I used PET-MAD-S 1.6 in UPET 0.3.1 to find which of 10 crystals of space group Fm-3m that contain chlorine reaches a density of 3.5 g/cm³. The tolerance was 0.1 g/cm³, and each run covered one candidate.

The mean atomic mass is already known for each candidate. Here it is:

| candidate | mean atomic mass (u) |
|---|---|
| Ag2AuAsCl6 | 70.03 |
| Na2TiCl6 | 34.06 |
| Rb2TiCl6 | 47.94 |
| Cs2SnPbCl6 | 80.44 |
| Cs2TeCl6 | 67.35 |
| K2TiCl6 | 37.64 |
| Cs2TiCl6 | 58.49 |
| Cs2ZrCl6 | 63.30 |
| Cs2GeCl6 | 61.24 |
| Li6CdCl8 | 29.18 |

The choice was guided by earlier results for crystals of space group Fm-3m that contain chlorine. In those, a higher mean atomic mass mostly came with a higher density.

The first candidate is Cs2SnPbCl6. Its density comes out as 3.8 g/cm³. That is too high. So the next candidate has a lower mean atomic mass: Cs2TeCl6, at 67.35 u. It gives 3.4 g/cm³. So Cs2TeCl6 fits, with a result of 3.4 g/cm³. I needed two runs to get there.